Calculations with r2SCAN in VASP determine the shear strain between [001] and [110] at which the minimum direct gap of GaSb (zinc blende) comes to 0.30 eV, within 0.01 eV. Runs can be performed at 0, +1.2, +2.4 and +3.6 % and at no other setting.

A first run at 0 % yields 0.39 eV.

The first run used an extreme setting and gave a value that is too high, which leaves settings on one side only. The next is +2.4 %, giving 0.30 eV. The result is within the tolerance, so the search stops here, after two runs.